Which of 10 crystals that contain lead has a formation energy of −1.419 eV/atom, within 0.070 eV/atom? The formation energy is calculated with LAK in VASP 6.6.1, one candidate at a time.

Values of the mean nearest-neighbour distance from earlier calculations are given below for all candidates.

| candidate | structure | mean nearest-neighbour distance (Å) |
|---|---|---|
| AlPb2BiO6 | P4/mmm | 2.12 |
| SrIr2PbO6 | P-6m2 | 2.20 |
| TiPbSe3 | P4mm | 2.55 |
| GePbC2 | P-4m2 | 2.11 |
| Ti2SiPbO6 | P4mm | 1.92 |
| Ti2Pb2O5 | P4/mmm | 2.16 |
| HfTiPb2O6 | P4mm | 2.06 |
| Cs4GePb3Br12 | Im-3m | 3.15 |
| ZrSnPb2O6 | I4mm | 2.16 |
| PbO2 | rutile | 2.19 |

In earlier results for crystals that contain lead, the mean nearest-neighbour distance and the formation energy mostly rise together: a larger mean nearest-neighbour distance comes with a higher formation energy. The search uses this. The first candidate is HfTiPb2O6. Its formation energy comes out as −2.814 eV/atom. The value lies below the target. Next comes TiPbSe3, which has a larger mean nearest-neighbour distance, namely 2.55 Å, and gives −0.855 eV/atom. The result exceeds the target. The next candidate should have a smaller mean nearest-neighbour distance, and SrIr2PbO6, at 2.20 Å, is chosen. It yields −1.378 eV/atom. The result matches the target of −1.419 eV/atom within the tolerance. This crystal is the one looked for.